**Adjusting strain along [0001] under uniaxial stress to reach a given density in SrSnO3 (R-3)**

The strain along [0001] under uniaxial stress that brings the density of SrSnO3 (R-3) to 5.85 g/cm³ ± 0.01 g/cm³ is sought, using PBEsol in GPAW 26.7.0. The answer must come from runs at -3, -2, -1 and 0 %, since these are the only settings that can be computed.

A first calculation at 0 % yields 5.78 g/cm³. The current value is too low, and stretching a crystal usually lowers its density. The search therefore moves to −1 %. The result there is 5.81 g/cm³. A straight-line estimate gives about −2.3 %. The nearest setting, −2 %, yields 5.84 g/cm³. With this result inside the tolerance, the search ends. It took three runs.